Using PET-OMat-S as run in UPET, calculations are performed for TiO2 (C2/m) at several values of the biaxial strain in the (001) plane until its volume per atom lies within 0.02 Å³ of 12.60 Å³. Only the settings 0, +0.8, +1.6 and +2.4 % are available for the runs.

The search begins at 0 %, where the result is 12.23 Å³. So far the value is too low. Since stretching a crystal usually gives it more volume, the next setting should lie on the side that corrects this, and +0.8 % was chosen. It gave 12.34 Å³. A linear estimate from the last two points puts the target at roughly +2.69 %. The next run is therefore made at +2.4 %, the nearest available setting, and gives 12.59 Å³. This is within the tolerance, and the search ends here after three runs.